We look for the strain along [1-100] under uniaxial stress at which HgSe (P3_221) has a band gap of 2.87 eV, within 0.01 eV, using SCAN0 calculations in VASP 6.6.1. A relaxation with HSE06 preceded these calculations and fixed the structures. Calculations are available only at the following settings: -2.25, -1.5, -0.75 and 0 %.

We start at 0 % and obtain 2.93 eV.

Starting at an extreme setting gave a value above the target. The remaining candidates therefore all lie on one side, and -0.75 % is tried next. The result is 2.91 eV.

A straight line through the last two runs reaches the target at about -2.25 %. The nearest available setting is -2.25 %, which gives 2.84 eV.

The linear estimate from the last two runs is about -1.61 %. We take -1.5 %, the nearest setting available, and obtain 2.87 eV.

The search is complete, since the result now meets the target of 2.87 eV within the tolerance. It used four runs.

The following table summarises each of these runs in the order in which they were made.

```
strain (%)  band gap (eV)
0                    2.93
-0.75                2.91
-2.25                2.84
-1.5                 2.87
```